# Density of Ir (fcc) as a function of biaxial strain in the (110) plane

For Ir (fcc), the biaxial strain in the (110) plane is varied until the density is within 0.10 g/cm³ of 21.70 g/cm³. The runs use PBEsol in ABINIT 10.8.3. No runs can be made at settings other than -3, -1.5, 0, +1.5 and +3 %.

Starting at 0 %, the result is 22.69 g/cm³.

The next run uses +3 % and gives 21.70 g/cm³. It was chosen because the value so far is too high and stretching a crystal usually lowers its density. The result lies close enough to the target of 21.70 g/cm³, so no further run is needed.